## The band gap of crystals that contain indium: a search for a given value

Of 15 crystals that contain indium, the aim was to identify one with a band gap of 1.445 eV, to within 0.040 eV. The band gap was obtained with r2SCAN+D3(BJ) in GPAW, candidate by candidate.

The table below lists the formation energy of the candidates, as obtained in earlier calculations.

| candidate | structure | formation energy (eV/atom) |
|---|---|---|
| In4Se3S | C2/m | −0.690 |
| InBiS3 | Cm | −0.558 |
| In4Se3S | P-6m2 | −0.689 |
| Ga3InSe4 | Cm | −0.667 |
| In3As2P | I-4m2 | −0.371 |
| GaInSeS | R3m | −0.720 |
| Ga5InSe6 | Cm | −0.676 |
| In2Te3 | R-3m | −0.372 |
| InSe | Pnnm | −0.648 |
| Rb2LiInCl6 | Fm-3m | −1.991 |
| GaIn3Se2S2 | P3m1 | −0.711 |
| LiInS2 | P3m1 | −1.104 |
| AlIn7S8 | Cm | −0.802 |
| GaInSe2 | P-3m1 | −0.652 |
| GaIn5Se6 | Cm | −0.663 |

Earlier results for crystals that contain indium showed that those with a higher formation energy mostly had a smaller band gap, and this guided the choice of candidates.

First, Ga5InSe6 was calculated, with a result of 1.287 eV. The value fell short of the target, and GaInSeS, whose formation energy of −0.720 eV/atom was lower, was calculated next. It gave 1.315 eV. Since the result was too low, the next candidate was chosen with a lower formation energy. This was AlIn7S8 (−0.802 eV/atom), which gave 1.466 eV. This was the crystal that had been sought, and the search ended there.